**A target band gap among crystals of three elements**

This search asks which of 13 crystals of three elements reaches a band gap of 3.118 eV, within 0.200 eV. We use HSE06@PBE in GPAW and calculate one candidate at a time. The structures themselves come from an earlier relaxation with PBE, not from the method used for the properties.

Here are the candidates with their mean atomic mass, which is known in advance.

| candidate | structure | mean atomic mass (u) |
|---|---|---|
| Si2SnO6 | C2/c | 30 |
| CsK3Br4 | Im-3m | 71 |
| Ga2CdTe4 | I-4 | 109 |
| Al3InN4 | P3m1 | 31 |
| CsLuS2 | R-3m | 93 |
| Ca2Br2O | Cmmm | 51 |
| Mg3Zn2O5 | C2/m | 28 |
| PtPbBr6 | R-3m | 110 |
| Li4SO | P4/mmm | 13 |
| Si2GeSn | P-4m2 | 62 |
| MgSiO3 | P2_1/c | 20 |
| SiGeO4 | P6_3mc | 27 |
| CaReH9 | P6_3/mmc | 21 |

To choose among the candidates, we relied on a trend seen in earlier results for crystals of three elements: a higher mean atomic mass mostly goes with a smaller band gap.

We start with Ga2CdTe4. Its band gap is 1.664 eV. That lies below the target, so we move to CsK3Br4, which has a lower mean atomic mass of 71 u. The calculation gives 4.885 eV. If the result changes linearly with the mean atomic mass through the last two points, the target lies at about 92 u. We therefore take CsLuS2, whose mean atomic mass of 93 u is the closest left, and get 3.141 eV. With this result the crystal meets the requirement, and the search stops.